Finding a suitable density among crystals of space group R3m

We have 17 crystals of space group R3m and want one with a density of 6.166 g/cm³, within 0.200 g/cm³. The density is calculated for one candidate at a time, with PW91 using GPAW. For each candidate we already know the mean atomic mass, as the following table shows.

```
candidate	mean atomic mass (u)
GaAlN2	31
InAuTe2	142
AlGaSbAs	73
Ga2AsP	61
AlGaSbP	62
Si3C	24
AlBAs2	47
BeCdSeS	58
Si3Ge	39
AlBN2	16
ZnCdSeS	72
NbSiGeC	51
GaAuTe2	130
GeTe	100
YAuTe2	135
GaInP2	62
ScAuTe2	124
```

Earlier results for crystals of space group R3m show that those with a higher mean atomic mass mostly have a higher density, and this guides the choice of candidates. The first candidate is Si3C, with a density of 2.684 g/cm³. Below the target: a higher mean atomic mass is needed, and YAuTe2, at 135 u, gives 6.173 g/cm³. This crystal therefore meets the target, and the search stops after two runs.